# Determination of the strain along [0001] under uniaxial stress yielding a specified volume per atom for K4SeS (R-3m)

A volume per atom of 35.261 Å³, within 0.020 Å³, was sought for K4SeS (R-3m) by varying the strain along [0001] under uniaxial stress. All runs were performed with r2SCAN+D4 in VASP 6.6.1. Results can be obtained at -1.6, -0.8, 0, +0.8 and +1.6 %, and at no other settings.

Initially, a value of 35.481 Å³ was obtained at 0 %. The result up to this point was too high. This, together with the fact that stretching a crystal usually gives it more volume, led to -1.6 % being calculated next, and 35.271 Å³ was obtained. This result is within the tolerance, so the search was concluded.